**Looking among crystals that contain magnesium for one with a given volume per atom**

Here 10 crystals that contain magnesium are screened for a volume per atom of 17.470 Å³, with a tolerance of 0.600 Å³, by calculating one candidate after the other with SevenNet-0 in SevenNet. Below are the candidates together with their mean atomic mass, which is known already.

```
candidate              mean atomic mass (u)
MgCdB4C4 (P2/m)                       22.80
LiMgSn (half-Heusler)                 49.98
Mg2Sn (antifluorite)                  55.77
MgCdO2 (P3m1)                         42.18
MgZn5Sb4 (P-42m)                      83.82
MgMn (CsCl type)                      39.62
MgScB4 (Pmmm)                         18.75
Mg5CdO6 (P-6m2)                       27.49
Mg10ZnPb (P-62m)                      42.97
MgSi2Ge2Sn3N8 (P1)                    43.37
```

For crystals that contain magnesium, earlier results show that the volume per atom is mostly larger where the mean atomic mass is higher, so the search follows that trend.

For the first candidate, Mg2Sn, the calculated volume per atom is 26.381 Å³.

Being too high, this calls for a candidate with a mean atomic mass that is lower. Mg5CdO6, at 27.49 u, gives 12.365 Å³.

Following a linear estimate based on the last two results, a mean atomic mass near 37.79 u should hit the target. Among the candidates left, MgMn (39.62 u) is nearest and gives 17.182 Å³.

That does it: MgMn gives 17.182 Å³, found in three runs.